The task is to find, among 13 crystals of two elements, one whose density is 6.125 g/cm³ within 0.400 g/cm³. The density comes from PBEsol calculations in VASP 6.6.1, run for one candidate at a time. Every candidate has a known mean atomic mass, shown in the following table.

```
candidate	structure	mean atomic mass (u)
CuO	CsCl type	40
SnH2	rutile	40
TaAs	rock salt	128
InSe	P2/m	97
TaAs	WC type	128
MoS2	R3m	53
Al2Cu	antifluorite	39
CrO2	P4_2/mnm	28
MgSi	Pnma	26
Sb2O3	Fd-3m	58
Mo2N	R-3m	69
Hf2C	I4/mcm	123
HF	Pmmn	10
```

In earlier results for crystals of two elements, the mean atomic mass and the density mostly rise together. A higher mean atomic mass therefore points to a higher density, and that guides the choice.

I started with SnH2 and got a density of 5.078 g/cm³.

To bring the value up, the next candidate has a higher mean atomic mass: MoS2 (53 u). The result is 4.972 g/cm³.

MoS2 broke the rule of thumb and moved the result away from the target, so more than the mean atomic mass is involved. The search continues. Since the value falls short, a candidate with a higher mean atomic mass comes next. That is Mo2N (69 u), which gives 9.700 g/cm³.

From the last two results, the linear estimate is a mean atomic mass of about 57 u. Among those left, Sb2O3 is nearest with 58 u. It gives 5.857 g/cm³.

This is close enough to 6.125 g/cm³, and the search ends here after four runs.